## The biaxial strain in the (110) plane at which BAs (zinc blende) reaches a target mean nearest-neighbour distance

We look for the biaxial strain in the (110) plane at which the mean nearest-neighbour distance of BAs (zinc blende) reaches 2.0201 Å within 0.0020 Å, and answer this with GFN1-xTB calculations in tblite. The available settings are -1.2, 0, +1.2 and +2.4 %, and no others.

The search begins at 0 %, where the result is 2.0394 Å. So far the result is too high, and stretching a crystal usually moves its atoms apart. The search therefore continues with -1.2 % and obtains 2.0208 Å. The result meets the target within the tolerance, and the search stops after two runs.